A search among crystals that contain aluminium for a given band gap

Among 10 crystals that contain aluminium, one with a band gap of 2.7 eV, within 0.1 eV, is sought. Calculations with PBE in the unnamed code are run one candidate at a time.

All candidates have a known mean atomic mass. The table gives these values.

```
candidate   structure  mean atomic mass (u)
Cr2AlO4      I4_1/amd                 27.85
AlIn2BN4          I-4                 40.43
Al2S3            R-3c                 30.03
ScAlBi2O6       P-6m2                 58.59
Mg2Al3InO8         Cm                 26.60
Mg3Al2N4         C2/c                 20.32
Cr4AlCuTe8      F-43m                 94.24
ScAlGa2N4          Pm                 33.43
TiAlCo2        P4/mmm                 48.18
Al2Sn            Pnnm                 57.56
```

For crystals that contain aluminium, earlier results link the mean atomic mass and the band gap. A higher mean atomic mass mostly means a smaller band gap. The choice of candidates follows this rule. Cr4AlCuTe8 is the first candidate. It gives 0.0 eV. This is too low, so the next candidate has a lower mean atomic mass: TiAlCo2, with 48.18 u. It gives 0.0 eV. The result is below the target. The next choice is Mg3Al2N4, with a lower mean atomic mass of 20.32 u. It gives 2.7 eV. The result is close enough to the target of 2.7 eV. This crystal is the answer, found after three runs.